The task is to find a crystal with a mean nearest-neighbour distance of 2.512 Å, within 0.030 Å. There are 15 crystals that contain palladium to choose from. We calculate them one by one with LDA in the unnamed plane-wave code.

Each candidate's mean atomic mass is known in advance. It is listed below.

```
candidate           mean atomic mass (u)
Pd2Ir2SiGe (P-6m2)                116.33
CoPdTe4 (P2/m)                    112.63
CrPdO2 (C2/m)                      47.60
Co3PdSi4 (R3)                      49.44
Na2PdC2 (P-3m1)                    35.28
Au2PdPt (P-6m2)                   173.86
NiPdPt2Si2 (R-3m)                 101.91
NiPdSi2 (P2_1/m)                   55.32
PdPt7Si4Ge4 (Cm)                  117.18
Pd2Te2SeS (P3m1)                   96.51
Cu3Au4PdSn4 (C2/m)                129.98
PdP2 (C2/c)                        56.12
PdPtSi (P-62m)                    109.86
ZnPd3 (P6_3/mmc)                   96.16
Fe5Co4Pd (P4/mmm)                  62.14
```

Earlier results hold a useful hint for crystals that contain palladium. Those with a higher mean atomic mass tend to have a larger mean nearest-neighbour distance. So the mean atomic mass guides the search.

First we calculate PdP2. Its mean nearest-neighbour distance is 2.239 Å. The value is below the target. Next comes NiPdPt2Si2, whose mean atomic mass is higher at 101.91 u. The result is 2.391 Å. Linear estimate puts the mean atomic mass at about 138.36 u, so Cu3Au4PdSn4 (129.98 u) is next. It gives 2.655 Å. The straight line through the last two results reaches the target at a mean atomic mass of about 114.78 u, and Pd2Ir2SiGe (116.33 u) is closest among those left. It gives 2.499 Å. It is within the tolerance, so the search ends with this crystal.